Among 10 crystals that contain tungsten, one with a maximum zone-centre phonon frequency without LO shift of 736.8 cm⁻¹, within 20.0 cm⁻¹, was to be found. Candidates were calculated one at a time with PBE in the unnamed plane-wave code. For each candidate the mean nearest-neighbour distance was known beforehand from earlier calculations, as shown in the following table.

| candidate | structure | mean nearest-neighbour distance (Å) |
|---|---|---|
| TiWN2 | R-3m | 2.131 |
| NbWMo2 | Cmm2 | 2.734 |
| W2MoN3 | Cm | 2.166 |
| RuWO4 | Cmmm | 1.973 |
| Na3WMo2O6 | C2/m | 2.171 |
| NiPtW2 | Pmmm | 2.631 |
| Hf3Al2W3C4 | P-3m1 | 2.295 |
| Ta5W2C7 | R-3m | 2.213 |
| AlCo2W | P4/mmm | 2.503 |
| MgZn2WO6 | I4/m | 1.973 |

Among crystals that contain tungsten, earlier results indicate that the maximum zone-centre phonon frequency without LO shift is mostly lower where the mean nearest-neighbour distance is larger. This served as a guide in the search.

For TiWN2, the first candidate, the maximum zone-centre phonon frequency without LO shift came out as 559.2 cm⁻¹.

To bring the result up, RuWO4 was taken next, as its mean nearest-neighbour distance of 1.973 Å is smaller. It gave 736.1 cm⁻¹.

With this value the target of 736.8 cm⁻¹ is reached within the tolerance, and this crystal was taken as the answer after two runs.